We look for the share of Pd replaced by Au that brings the volume per atom of Cu2AgPd3Sn2 (Pm) to 16.4 Å³, with a tolerance of 0.1 Å³. Each run uses PBE in VASP 6.6.1. For this task, you pick your runs from 0, 33.3, 66.7 and 100 % and from nothing else.

You start at 100 % and obtain 18.2 Å³.

The first value is too high, and the setting behind it already lies at the edge of the range. The remaining candidates all lie on one side, and 33.3 % comes next. It yields 16.9 Å³.

From a linear estimate, the target lies at about 8 %. You run the nearest setting, 0 %, which gives 16.4 Å³.

This lies within the tolerance, so the search stops.

Here are all the runs so far, listed in the order in which they were done.

\begin{tabular}{lr}
\hline
share replaced (\%) & volume per atom (Å³) \\
\hline
100 & 18.2 \\
33.3 & 16.9 \\
0 & 16.4 \\
\hline
\end{tabular}